We look for the pressure at which AlGa2P3 (Cm) has a volume per atom of 20.603 Å³ (to within 0.050 Å³), using CHGNet 0.3.0 in the chgnet package. Runs can be performed at 0, 1, 2, 3 and 4 GPa, but not at any intermediate setting.

Starting at 0 GPa, we obtain 20.836 Å³.
The result so far is too high. Since pressure lowers the volume per atom, we move to 2 GPa, which gives 20.315 Å³.
The last two runs suggest, on a straight line, a setting of about 0.9 GPa. We use 1 GPa and get 20.577 Å³.
This lies within the tolerance, which completes the search.